### Which of the films with (11-20) faces has the electron affinity we want

The task is to find, among 14 films with (11-20) faces, one with an electron affinity of 4.4 eV, give or take 0.1 eV. Candidates are calculated one by one with HSE06@PBE in GPAW. Each structure had first been relaxed with r2SCAN, a separate method from that used for the calculations themselves.

Earlier calculations already give the band gap of each candidate, as the table below shows.

```
candidate	crystal structure	film	band gap (eV)
AlP(11-20)	wurtzite	9.7 Å	2.68
AlInAsP(11-20)	P3m1	4.1 Å	2.73
LuYO3(11-20)	P3m1	3.6 Å	4.27
MgCdS2(11-20)	R3m	4.1 Å	3.78
AlGa2Sb3(11-20)	P3m1	4.4 Å	1.70
GaP(11-20)	wurtzite	3.8 Å	2.72
AlGa4As5(11-20)	R3m	6.0 Å	0.88
InP(11-20)	wurtzite	4.1 Å	2.70
RbYS2(11-20)	R-3m	6.1 Å	3.01
La2SO2(11-20)	P-3m1	6.0 Å	3.35
CsGeCl3(11-20)	R3m	7.7 Å	4.12
SiSn(11-20)	wurtzite	8.5 Å, H-capped	2.07
AlInSbP(11-20)	R3m	6.4 Å	0.99
AlIn2Sb3(11-20)	P3m1	9.1 Å	1.34
```

Earlier results for films with (11-20) faces show that those with a larger band gap mostly have a smaller electron affinity, which helps to guide the choice. The search opens with AlInAsP(11-20), and the result is 3.4 eV. To bring the value up, the next choice has a smaller band gap: AlGa2Sb3(11-20), at 1.70 eV, giving 3.5 eV. That is too low, so the next candidate should have a smaller band gap: AlGa4As5(11-20), with 0.88 eV. It gives 4.6 eV. A straight line through the last two results puts the target at a band gap of about 1.03 eV. The nearest of the remaining candidates is AlInSbP(11-20), at 0.99 eV, and it gives 4.4 eV. The search ends with AlInSbP(11-20), which gives 4.4 eV and so meets the target, after four runs.